Among 14 crystals that contain antimony, the workflow seeks one with a band gap within 0.08 eV of 0.56 eV, calculating the band gap with TASK in VASP for one candidate at a time. Crystal structures come from a prior relaxation with r2SCAN. Known mean atomic mass for all candidates:

| candidate | mean atomic mass (u) |
|---|---|
| In2BiSb (P-4m2) | 140.1 |
| Al5GaSb6 (P3m1) | 77.9 |
| GaBSbAs (Pmm2) | 69.3 |
| MnAlSbS (R3m) | 58.9 |
| GaIn5Sb6 (P3m1) | 114.5 |
| SrMg2Sb2 (P-3m1) | 76.0 |
| LiLuRhSb (F-43m) | 101.6 |
| AlGa2Sb3 (P3m1) | 88.6 |
| AlGa3Sb3P (R3m) | 79.1 |
| TaSiSb (P4/nmm) | 110.3 |
| Na2LiLu3Rh3Sb3 (Imm2) | 104.3 |
| GaIn4Sb2P3 (Imm2) | 86.5 |
| Al3GaSb3P (R3m) | 68.4 |
| Al3SbAs2 (I-4m2) | 58.8 |

For crystals that contain antimony, the band gap is mostly smaller where the mean atomic mass is higher, according to earlier results. The next candidate is chosen on this basis.

Run 1: Al3GaSb3P, giving 1.17 eV. The result lies above the target, so the search moves to a higher mean atomic mass. AlGa2Sb3, at 88.6 u, gives 0.98 eV. The linear estimate from the last two results is a mean atomic mass of about 133.3 u. The closest candidate left is In2BiSb, at 140.1 u, which gives 0.00 eV. A straight line through the last two results puts the target at a mean atomic mass of about 110.7 u. Of the remaining candidates, TaSiSb comes nearest (110.3 u) and gives 0.00 eV. To raise the result, LiLuRhSb is tried, with a lower mean atomic mass of 101.6 u. It gives 0.86 eV. From a straight line through the last two runs, the target lies near a mean atomic mass of 104.6 u. Na2LiLu3Rh3Sb3 (104.3 u) is nearest among the rest and gives 0.64 eV. This crystal is the match, found after six runs.